For Mg3HgTe3S (P3m1), a mean nearest-neighbour distance of 2.60 Å is wanted, within 0.01 Å. The thickness of a film with (11-20) faces that gives it is found from PET-MAD-S 1.6 calculations in UPET 0.3.1. No settings other than 4.5, 6.7, 8.9 and 11.1 Å can be used for the runs.

A first run at 11.1 Å gives 2.64 Å.

Too high a value was returned by the first run. That run had been made at an extreme setting. For this reason the remaining candidates all lie on one side, and 8.9 Å is taken next. The result is 2.63 Å.

The target is approached but not reached. A run further on, at 6.7 Å, gives 2.62 Å.

The last step went the right way, but not far enough. So 4.5 Å is tried, further on. It gives 2.60 Å.

This lies within the tolerance of the target. The search is finished after four runs.